## Setting biaxial strain in the (0001) plane for a target density in AlCuO2 (P6_3/mmc)

This entry seeks the biaxial strain in the (0001) plane at which AlCuO2 (P6_3/mmc) has a density of 5.05 g/cm³. A deviation of 0.02 g/cm³ is accepted. The runs use PBEsol in VASP. Runs are available only at the following settings: -2, -1, 0, +1 and +2 %.

Starting at +2 % gives a value of 4.96 g/cm³. The value so far is too low. It is known that stretching a crystal usually lowers its density. The next setting is chosen on the side this points to. That setting is 0 %. It gives 5.12 g/cm³. A straight line through the two latest points reaches the target at roughly +0.9 %. The setting +1 % comes closest. The run there gives 5.04 g/cm³. This lies within the tolerance, and the search ends.